The question was at which strain along [0001] under uniaxial stress the mean nearest-neighbour distance of Al2InAs3 (P3m1) reached 2.489 Å, within 0.001 Å. It was answered with PBEsol calculations in VASP. Runs were available for 0, +0.8, +1.6 and +2.4 %, and only for these.

The run at +2.4 % came first and yielded 2.505 Å. The value so far was too high. Because stretching a crystal usually moves its atoms apart, the next run used +1.6 %, which gave 2.497 Å.

Taking a straight line through the previous two runs, the target lay at about +0.80 %. +0.8 % was the nearest setting available and gave 2.489 Å. This lay close enough to 2.489 Å, and the search was ended after three runs.